The question was at which biaxial strain in the (0001) plane the density of WMoN2 (P-6m2) reached 13.3 g/cm³, within 0.1 g/cm³. We answered it with PBEsol calculations in VASP. We could run the calculations at -2.4, -1.2, 0, +1.2 and +2.4 % and at no other settings.

First we tried 0 %. That gave 12.9 g/cm³.

So far the result was too low. It is known that stretching a crystal usually lowers its density. That pointed to -2.4 % as the next setting. The run gave 13.3 g/cm³.

The result was close enough to the target of 13.3 g/cm³. The search ended after two runs.